# Band gap of crystals of space group P1: selection of a candidate

Among 13 crystals of space group P1, one with a band gap of 2.366 eV within 0.070 eV is sought. Each candidate is calculated separately using PBEsol in Quantum ESPRESSO. Values of the formation energy from earlier calculations are available for the candidates and are summarised below.

```json
[
  {"candidate": "Li4C2S5O", "formation energy (eV/atom)": -0.735},
  {"candidate": "Zn4Cd6TeSe3S6", "formation energy (eV/atom)": -0.619},
  {"candidate": "NaLiLa2Ti4O12", "formation energy (eV/atom)": -3.147},
  {"candidate": "Al3Ga2InAs3P3", "formation energy (eV/atom)": -0.384},
  {"candidate": "Sn6Te3SeS4", "formation energy (eV/atom)": -0.337},
  {"candidate": "LiMg2Ag3C4O12", "formation energy (eV/atom)": -1.508},
  {"candidate": "ZrHfW2N4O4", "formation energy (eV/atom)": -1.845},
  {"candidate": "AlGa3In8P12", "formation energy (eV/atom)": -0.269},
  {"candidate": "Y2AlGa3N6", "formation energy (eV/atom)": -1.081},
  {"candidate": "Ga4InAs2P3", "formation energy (eV/atom)": -0.327},
  {"candidate": "Zn4Si2GeSnN8", "formation energy (eV/atom)": -0.534},
  {"candidate": "YZn2InSi2N6", "formation energy (eV/atom)": -0.873},
  {"candidate": "SiGe3As4O2", "formation energy (eV/atom)": -0.452}
]
```

Among crystals of space group P1, a higher formation energy has mostly gone together with a smaller band gap in earlier results, and the choice was made accordingly.

The first candidate is Zn4Cd6TeSe3S6, with a band gap of 0.890 eV. Too low a value calls for a lower formation energy. The next candidate, ZrHfW2N4O4 with −1.845 eV/atom, gives 0.879 eV. The result for ZrHfW2N4O4 moved away from the target, against the rule of thumb. The formation energy therefore does not determine the result alone. Since the value is too low, the next candidate should have a lower formation energy. NaLiLa2Ti4O12 (−3.147 eV/atom) is chosen and gives 2.297 eV. The target is met by NaLiLa2Ti4O12, with a value of 2.297 eV.